### The minimum direct gap across crystals that contain nitrogen and a match to the target

To find which of 13 crystals that contain nitrogen has a minimum direct gap within 0.20 eV of 1.94 eV, I calculated the candidates in turn with GLLB-SC, using GPAW. Before these calculations I had relaxed the crystal structures with PBEsol.

I already had the mean atomic mass for all of them:

```
candidate,structure,mean atomic mass (u)
Zr3Si3N8,R-3m,33.6
Al5GaN6,P31m,24.1
Sc2Al3Ga2N7,Cm,29.2
Y3AlN4,Cmmm,43.7
ZnSiN2,Pna2_1,30.4
Al7InN8,Pm,26.0
ScAl2N3,P-3m1,23.5
NaSbN2,R-3m,43.2
GeSn2N4,Pm,52.3
NaPN2,I-42d,20.5
NaNbN2,R-3m,36.0
Li4NCl,R-3m,12.9
AlGa5In2N8,Cm,44.8
```

For crystals that contain nitrogen, previous results suggest that a higher mean atomic mass tends to mean a smaller minimum direct gap, and I picked candidates accordingly. I began with GeSn2N4 and found a minimum direct gap of 1.67 eV. As the last result was too low, the search moved to a lower mean atomic mass and took Y3AlN4 (43.7 u), giving 1.88 eV. So this one fits, and I did not need to look further.